The search described below seeks the biaxial strain in the (001) plane at which NaZnAs (P4/nmm) has a volume per atom of 21.100 Å³, within 0.030 Å³, with every run done with PBE in VASP. Runs are available at 0, +0.75, +1.5 and +2.25 % and at no other settings, which means the setting in question can only be one of these.

The first run, at 0 %, gives 20.908 Å³.

It is known that stretching a crystal usually gives it more volume. With the current value too low, this pointed the search toward +1.5 %, and the run there gave 21.330 Å³.

A straight line through the last two runs reaches the target at about +0.68 %, so the nearest available setting, +0.75 %, is taken next and gives 21.117 Å³.

This lies within the tolerance, so the search ends here after three runs.